**Pressure as a control on the band gap of BaSrZrHfO6 (Pmmm)**

Calculations with PBE in SIESTA 5.4.2 are used to determine the pressure at which BaSrZrHfO6 (Pmmm) has a band gap of 3.36 eV, to within 0.01 eV. All calculations start from crystal structures that were first relaxed with PBEsol. It should be kept in mind that the calculations were restricted to 0, 2.5, 5, 7.5 and 10 GPa.

The first run, at 7.5 GPa, gives 3.45 eV. Being above the target, this result calls for a second run to fix the direction. At 10 GPa, the value is 3.48 eV.

A straight line through the last two runs reaches the target at about 0.0 GPa. The nearest available setting is 0 GPa, which gives 3.37 eV. The value falls within the tolerance, and the search stops here, having used three runs.